Which of the crystals that contain aluminium meets the formation energy requirement

Which of 11 crystals that contain aluminium has a formation energy of −0.35 eV/atom, within 0.03 eV/atom? To answer this, the formation energy is calculated with r2SCAN in GPAW 26.7.0 for one candidate after another. Earlier calculations give the volume per atom of each candidate, as listed below.

```
candidate,structure,volume per atom (Å³)
AlGaO3,R32,9.20
Al2Pt,P4/mmm,17.56
Al2CoRh,P4/mmm,12.43
GaAl3N4,Pm-3m,8.63
LuAl3,P6_3/mmc,18.39
Al6Ga2As7P,Cm,22.63
Al2CuAgTe4,Aem2,29.12
AlGaInSb3,P3m1,30.93
InAlSb2,R3m,32.02
AlIn2SbN2,P3m1,19.09
Al2In4Sb3As3,C2,29.45
```

In earlier results for crystals that contain aluminium, the volume per atom and the formation energy mostly rise together, so that a larger volume per atom tends to mean a higher formation energy. The candidates are picked with this in mind.

The first candidate is Al6Ga2As7P, and its formation energy comes out at −0.60 eV/atom. This is too low, so the next candidate has a larger volume per atom: Al2CuAgTe4, whose volume per atom is 29.12 Å³. It gives −0.39 eV/atom. From the last two results, a straight line reaches the target at a volume per atom of roughly 30.36 Å³. The remaining candidate closest to this is AlGaInSb3, at 30.93 Å³, and it gives −0.24 eV/atom. A linear estimate puts the target at a volume per atom of about 29.60 Å³. Of the remaining crystals, Al2In4Sb3As3 comes closest with 29.45 Å³, and its calculation gives −0.35 eV/atom. That value is close enough to −0.35 eV/atom, so this crystal is the one sought, found after four runs.